To find which of 13 crystals that contain carbon reaches an elastic constant C12 of 126.1 GPa (within 9.0 GPa), I calculated candidates one after the other using MACE-MPA-0 in MACE 0.3.16.

The table below collects the formation energy of the candidates from earlier calculations.

```
candidate   structure  formation energy (eV/atom)
TiTa3Nb4C4       P3m1                     -0.5850
Si20Sn3C         P3m1                      0.1229
SiC         rock salt                      0.4892
Si5Ge2C3          R3m                      0.3783
Ca3HfAs2C       P-6m2                     -0.4401
SiGePbC          P3m1                      0.5969
WSiC2           P-4m2                      0.2316
Nb2MoCN2        P-6m2                     -0.5531
TiCdCo6C2      P4/mmm                     -0.0778
TaVC2          P4/mmm                     -0.5465
TiTaC2         P4/mmm                     -0.8211
ZrHf2CN2         I4mm                     -1.5859
TaSi7C8           R3m                     -0.1852
```

To choose, I relied on what earlier results show for crystals that contain carbon: where the formation energy is higher, the elastic constant C12 is mostly lower.

ZrHf2CN2 came first and gave 191.2 GPa. Too high, so I picked TiTaC2, whose formation energy of -0.8211 eV/atom is higher. Its result was 218.6 GPa. Against the rule of thumb, TiTaC2 took the result further from the target, which shows that the formation energy isn't all that matters. Since the result was too high, I moved to a crystal with a higher formation energy, TaSi7C8 (-0.1852 eV/atom), and got 127.9 GPa. This one fits, and the search ended after three runs.